Here the search is over 13 crystals that contain molybdenum for a volume per atom of 14.7 Å³, allowing 0.2 Å³. The calculations are done one at a time with SevenNet-l3i5 in SevenNet.

For each candidate, the known mean atomic mass is given in the following table.

| candidate | structure | mean atomic mass (u) |
|---|---|---|
| TiTaWMo | Cmm2 | 127.2 |
| Co2MoB4 | Immm | 36.7 |
| WMoN2 | P-3m1 | 77.0 |
| NbMoSi3C5 | P3m1 | 33.3 |
| NbWMo2Si4Ge4 | P1 | 72.6 |
| MgMnMo2N4 | P-3m1 | 40.9 |
| RuWMoB2 | Cmmm | 80.5 |
| MoSnO4 | Cmmm | 46.4 |
| MnCo2MoP2 | Pmn2_1 | 55.1 |
| AlMo3 | Fm-3m | 78.7 |
| TiMo2SiC4 | P3m1 | 39.5 |
| Ta2WMoP4 | P3m1 | 95.7 |
| MoP | WC type | 63.5 |

To choose the next candidate, it helps that for crystals that contain molybdenum a higher mean atomic mass has mostly gone with a larger volume per atom in earlier results.

1. I started with MoSnO4, whose volume per atom comes out as 12.3 Å³.
2. That is too low, so the next candidate should have a higher mean atomic mass: NbWMo2Si4Ge4, with 72.6 u. It gives 14.7 Å³.

That is within tolerance, so this crystal is the answer to the search.